This entry determines the biaxial strain in the (001) plane at which Na3ClO (Pm-3m) attains a maximum zone-centre phonon frequency without LO shift of 410 cm⁻¹, within a tolerance of 1 cm⁻¹. The calculations use PBEsol and were run in GPAW. Calculations can be performed only at the following settings: 0, +0.5, +1 and +1.5 %.

A first calculation at +1 % yields 420 cm⁻¹. The value exceeds the target. One run alone does not indicate the direction of change, so a further run follows at +1.5 %, giving 425 cm⁻¹.

Drawing a straight line through the two most recent results, one expects the target at roughly 0.00 %. At 0 %, the nearest setting to this, the value is 410 cm⁻¹. This result agrees with the target of 410 cm⁻¹ within the tolerance, and the search ends after three runs.